# Finding a crystal with a set effective electron mass among crystals of two elements

Among 8 crystals of two elements, which reaches an effective electron mass of 0.484 mₑ to within 0.010 mₑ? CP2K calculations with revPBE+D3(BJ), one candidate at a time, will tell. Table: band gap of each candidate, from earlier calculations.

| candidate | band gap (eV) |
|---|---|
| As2S3 (C2/m) | 0.6 |
| HgS (P3_221) | 0.9 |
| ZnTe (zinc blende) | 1.4 |
| CdCl2 (R-3m) | 3.5 |
| Al2O3 (C2/m) | 4.8 |
| As2Se3 (C2/m) | 0.3 |
| SiO2 (rutile) | 5.4 |
| SnS2 (CdI2 type) | 0.8 |

Guide for the choice: in earlier results for crystals of two elements, the effective electron mass was mostly larger where the band gap was larger.

Starting with SnS2, the effective electron mass comes out at 0.324 mₑ. Too low, so next comes a crystal with a larger band gap: ZnTe, at 1.4 eV. It gives 0.096 mₑ. Against the rule of thumb, the value for ZnTe is further from the target. The band gap is clearly not the whole story. Since that is too low, SiO2, with a larger band gap of 5.4 eV, is next. Result: 0.488 mₑ. This crystal is the one sought, and the search ends here.